Problem: which of 11 crystals of space group C222 has a band gap of 4.247 eV, within 0.100 eV? We calculate the band gap one candidate at a time, with PBE in GPAW 26.7.0. The crystal structures were relaxed beforehand with PBEsol. The table below gives the known mean atomic mass of every candidate.

| candidate | mean atomic mass (u) |
|---|---|
| ZrGe2O6 | 36.94 |
| ZrHfW2O8 | 63.78 |
| AlGa2In3As6 | 80.03 |
| Hf3NbO8 | 63.03 |
| CoAgSn8 | 111.65 |
| Al4Ni2W3 | 86.31 |
| Hf3TiO8 | 59.28 |
| AlGa2In3P6 | 58.06 |
| ZrHfTi2O8 | 41.12 |
| AlGa2In3Sb6 | 103.45 |
| Cr2WSi6 | 50.70 |

Earlier results give us a guide for crystals of space group C222. In them, the mean atomic mass and the band gap mostly move in opposite directions. So a higher mean atomic mass points to a smaller band gap.

We start with Al4Ni2W3. The calculation gives 0.000 eV. The result falls short of the target. The next candidate should have a lower mean atomic mass. We take ZrGe2O6, whose mean atomic mass is 36.94 u, and obtain 4.204 eV. This lies within the tolerance. The search therefore stops at this crystal.